Using PBEsol in Quantum ESPRESSO, we determined the pressure required for the lattice parameter a of TaNbO4 (Cmmm) to equal 6.9050 Å within 0.0070 Å. Runs are available at 0, 5, 10 and 20 GPa and at no other settings.

An initial calculation at 0 GPa returned 6.9760 Å. The value obtained so far was too high. Since pressure usually shortens the lattice parameters, the next run used 5 GPa, which gave 6.9370 Å.

A linear estimate based on the last two runs places the target near 9.1 GPa. We therefore calculated at 10 GPa, the closest available setting, and obtained 6.9013 Å. With this value inside the tolerance, the search was concluded.